Which of 13 crystals that contain sodium has a density of 3.3 g/cm³, within 0.1 g/cm³? To find out, the density is calculated with PET-OMat-S+D3(BJ) in UPET 0.3.1, one candidate at a time. For every candidate, the mean atomic mass is known in advance and given in the following table.

```
candidate             mean atomic mass (u)
Na2PtH6 (Fm-3m)                         27
Na4Ag4Te2SeS (I4mm)                     74
Na6AsPS8 (P-4)                          31
Na3AsS4 (P-42_1c)                       34
Na3AlP2 (Ibam)                          26
NaCl (P6_3/mmc)                         29
NaBH4O4 (P2_1/c)                        10
NaBr (rock salt)                        51
Na2ZnSe2 (Ibam)                         54
Na2La2SbCl5 (I4/mmm)                    62
NaLaTe2 (R-3m)                         104
NaAlSi2O6 (C2/c)                        20
NaSbN2 (R-3m)                           43
```

Among crystals that contain sodium, the mean atomic mass and the density tend to rise together in earlier results, so a higher mean atomic mass points to a higher density. This helps decide where to look.

1. The calculation begins with Na3AlP2 and returns 2.1 g/cm³.
2. The value lies below the target. A higher mean atomic mass is needed, and NaBr, with 51 u, gives 3.3 g/cm³.

That is within the tolerance, so this crystal is the one the search was looking for, found after two runs.